## Films that contain phosphorus with a given ionisation energy

Which of 10 films that contain phosphorus has an ionisation energy of 5.02 eV, within 0.10 eV? The ionisation energy is calculated with PBE in GPAW, one candidate at a time.

Earlier calculations provide the band gap for all candidates, as shown here.

```
candidate            crystal structure                    film  band gap (eV)
B2SbP(110)                           –   8 Å, P at the surface          0.152
InP(11-20)                    wurtzite                   8.4 Å          1.434
KLi2PS4(100)                     I-42m                   9.8 Å          2.569
Sr3Ca6BiAs2P3(110)                   –  9 Å, As at the surface          0.185
Lu2Sc2BiSb2P(11-20)                  –   9 Å, P at the surface          0.169
In3As2P(11-20)                    P3m1                   8.6 Å          0.929
Al4As3P(010)                        Cm                  10.0 Å          0.858
Cs4PBr(11-20)                     R-3m                   6.2 Å          0.147
MgSiP2(010)                     Pna2_1                   4.0 Å          1.686
Al2InAs2P(100)                    Imm2                   6.1 Å          0.450
```

Within films that contain phosphorus, earlier data link a larger band gap with a higher ionisation energy in most cases. This guides the choice, and the rule is not applied beyond films that contain phosphorus. KLi2PS4(100) comes first and gives 5.79 eV. Too high: the search moves to a smaller band gap, choosing MgSiP2(010) (1.686 eV). The result is 5.92 eV. The result for MgSiP2(010) moved away from the target, against the rule of thumb, so the band gap is not all that counts. The search continues. The next candidate, In3As2P(11-20), has a smaller band gap of 0.929 eV and gives 5.01 eV. This crystal is the one sought, and the search ends after three runs.